For AlGa2Sb3 (C2/m), the aim is to find the biaxial strain in the (001) plane at which the in-plane stress comes to 1.11 GPa, within 0.20 GPa, using r2SCAN calculations in VASP 6.6.1. Only the settings -2, -1, +1 and +2 % were available for the runs.

Starting at -1 %, the calculation gives -1.28 GPa. It is known that more stretching needs more tensile stress. With the present value too low, the next run therefore uses +2 %, which yields 2.23 GPa. Linear estimation from the last two runs gives about +1.0 %. Of the available settings, +1 % lies nearest, and it yields 1.16 GPa. Here the tolerance is met, and the search stops after three runs in total.

Gathered here, in order of execution, are all the runs discussed in the preceding paragraphs.

```
strain (%)  in-plane stress (GPa)
-1                          -1.28
2                            2.23
1                            1.16
```